Mean nearest-neighbour distance across crystals that contain strontium and the search for a target value

Which of these 11 crystals that contain strontium has a mean nearest-neighbour distance of 2.5064 Å, within 0.0300 Å? To find out, I calculate the mean nearest-neighbour distance for one candidate at a time with BEEF-vdW in VASP. Below, each candidate is listed with its mean atomic mass, which was known beforehand.

| candidate | structure | mean atomic mass (u) |
|---|---|---|
| BaSrCu2S2F2 | P4mm | 56.77 |
| Sr2NbAlO6 | Fm-3m | 39.11 |
| SrGeO3 | cubic perovskite | 41.65 |
| SrRuO3 | I4/mcm | 47.34 |
| SrCuGe3 | Fmm2 | 73.81 |
| SrHf2PbO6 | Imm2 | 74.78 |
| SrSiO3 | cubic perovskite | 32.74 |
| Sr2SiGeO6 | Pmma | 37.19 |
| SrZrN2 | R-3m | 51.71 |
| BaSrCu2Ge6 | Amm2 | 78.78 |
| SrBiAsO6 | P312 | 51.95 |

Earlier results for crystals that contain strontium show that those with a higher mean atomic mass mostly have a larger mean nearest-neighbour distance, so I used that to guide the choice.

The first candidate was Sr2NbAlO6, with a mean nearest-neighbour distance of 2.1110 Å.

That is too low, so the next candidate has a higher mean atomic mass: BaSrCu2S2F2, with 56.77 u. It gave 2.4964 Å.

Since that is close enough to 2.5064 Å, this crystal is the one the search was meant to find, and the search ends after two runs.